# Determination of the strain along [001] under uniaxial stress that gives Ti4Si3Ge (Fmmm) a specified mean nearest-neighbour distance

For Ti4Si3Ge (Fmmm), the strain along [001] under uniaxial stress is sought at which the mean nearest-neighbour distance equals 2.6380 Å within a tolerance of 0.0020 Å. The mean nearest-neighbour distance is calculated with PBEsol using VASP. Calculations are available only at -2.4, -1.2, 0, +1.2 and +2.4 %.

The search begins at 0 %, where the result is 2.6191 Å. Since the result falls short of the target and the direction of the dependence is not yet known, a further run follows at -1.2 %. The result there is 2.6284 Å. On a linear estimate from the last two points, the target would be met at about -2.4 %. A run at -2.4 %, the nearest setting available, gives 2.6388 Å. With this result inside the tolerance, the search is complete after three runs.